The task is to determine at which strain along [11-20] under uniaxial stress the minimum direct gap of MgCdS2 (P3m1) comes to 1.72 eV within 0.01 eV. Each run is an LDA calculation in Quantum ESPRESSO 7.5. The calculations were done on structures relaxed beforehand with a separate method, PBEsol. The setting cannot be varied freely here, because results can be obtained at -3, -2, -1 and 0 % and at no other values.

A first calculation at 0 % yields 1.74 eV.

The first run sat at the very edge of the available settings, and its value came out too high. That leaves only one direction in which to move, so the next run uses -1 %. The result is 1.72 eV. The run at -1 % gives 1.72 eV, which is close enough to 1.72 eV, so the search ends after two runs.